Screening of crystals that contain silicon for a set density

Which of 12 crystals that contain silicon has a density of 4.32 g/cm³, within 0.30 g/cm³? The density is calculated with vdW-DF-C09 in SIESTA, one candidate at a time. Below, the known mean atomic mass is given for each candidate.

```
candidate  structure  mean atomic mass (u)
Ta5AlSiC3        R3m                  99.6
HfMoSi          Ima2                 100.8
TiSi       NiAs type                  38.0
CaAl2Si2       P-3m1                  30.0
SiC         wurtzite                  20.0
NiSi2       fluorite                  38.3
Mg3SiO         Pm-3m                  23.4
CaSi2       I4_1/amd                  32.1
NaSr2SiI        P4mm                  70.6
MoSi2         I4/mmm                  50.7
Ni2SiGe       Pmn2_1                  54.5
SiSn            Pmma                  73.4
```

Guiding the choice here is a trend from earlier results for crystals that contain silicon, in which a higher mean atomic mass mostly comes with a higher density. SiC is the first candidate. Its density is 3.15 g/cm³. CaAl2Si2 follows, as its mean atomic mass of 30.0 u is higher and the last result was too low. The result is 2.40 g/cm³. Contrary to the rule of thumb, the value for CaAl2Si2 is further from the target, so more than mean atomic mass matters. The search proceeds. Since the result is too low, MoSi2 is chosen for its higher mean atomic mass (50.7 u). It gives 6.24 g/cm³. Using a straight line through the last two results, the target mean atomic mass is about 40.4 u. Among the remaining candidates NiSi2 is closest, at 38.3 u, and yields 4.77 g/cm³. A straight line through the last two results puts the target at a mean atomic mass of about 34.5 u. Of those left, CaSi2 comes nearest (32.1 u), and it gives 2.62 g/cm³. From a linear estimate through the last two results, the target lies near a mean atomic mass of 37.0 u. The closest remaining candidate is TiSi, at 38.0 u, giving 4.26 g/cm³. This matches the target of 4.32 g/cm³ within the tolerance, and after six runs the crystal sought has been found.